The aim is to find, by calculation with HSE06 in the unnamed code, the biaxial strain in the (0001) plane for which the in-plane stress of SrBiAsO6 (P312) equals 3.25 GPa within 0.70 GPa. Calculations are available at -2.4, -1.2, +1.2 and +2.4 % and at no other settings.

The search opens with a run at +2.4 %, which gives 6.91 GPa. The value so far is too high. Since more stretching needs more tensile stress, the next setting is -1.2 %, which gives -3.75 GPa. A linear estimate from the last two results puts the target near +1.2 %. The closest setting that can be used is +1.2 %, where the result is 3.55 GPa. With this result inside the tolerance, the search stops here, having taken three runs.